## Crystals of space group I4_1md that contain oxygen: selection by density

The search covers 10 crystals of space group I4_1md that contain oxygen, with the goal of a density of 6.994 g/cm³ to within 0.100 g/cm³. Candidates are calculated one by one with MACE-MPA-0+D3(BJ) as implemented in MACE.

Each candidate's mean atomic mass is known beforehand and appears in the following table.

| candidate | mean atomic mass (u) |
|---|---|
| SnSiO4 | 35 |
| GeSnO4 | 43 |
| TiSiO4 | 23 |
| ZrSiO4 | 31 |
| TaAlO4 | 45 |
| ScAgSeO | 62 |
| HfSiO4 | 45 |
| HfTiO4 | 48 |
| SiGeO4 | 27 |
| LuAgSeO | 94 |

Among crystals of space group I4_1md that contain oxygen, a higher mean atomic mass has mostly gone with a higher density in earlier results, and the search makes use of this. The search begins with SiGeO4, and the calculation gives 5.221 g/cm³. Since the result is below the target, a crystal with a higher mean atomic mass is chosen next. This is HfTiO4, whose mean atomic mass is 48 u, and its result is 6.989 g/cm³. That result is within the tolerance, so this is the crystal that was sought.